This search examines 13 crystals of space group Imm2 for a minimum direct gap of 1.178 eV, with a tolerance of 0.060 eV. Each candidate is calculated individually with PBEsol, using GPAW 26.7.0. The crystal structures used in these calculations had previously been relaxed with PBE.

For all candidates, the mean atomic mass is available in advance, as shown below.

| candidate | mean atomic mass (u) |
|---|---|
| AlGa2P3 | 43 |
| SnPb2Te2Se | 145 |
| Ga4InP5 | 55 |
| AlGa4P5 | 46 |
| Sc2GeTe2Se2 | 82 |
| AlGaInAs3 | 73 |
| AlGa2As2P | 58 |
| YAlInN3 | 45 |
| NaNO2 | 17 |
| Na2Bi2SeS3 | 80 |
| Al5Sb2As3 | 60 |
| Na2Bi2Te3Se | 116 |
| Al5Sb2As2P | 56 |

Among crystals of space group Imm2, a higher mean atomic mass has in earlier results mostly gone with a smaller minimum direct gap, and the selection is guided accordingly. The search begins with AlGa2As2P, which gives 0.933 eV. Since the result is too low, the search moves to a lower mean atomic mass. The candidate AlGa4P5, whose mean atomic mass is 46 u, gives 1.636 eV. The last two results, joined by a straight line, point to a mean atomic mass of about 54 u. Calculation for the nearest remaining candidate, Ga4InP5 with 55 u, returns 1.156 eV. Accordingly, this is the crystal sought, and the search is concluded.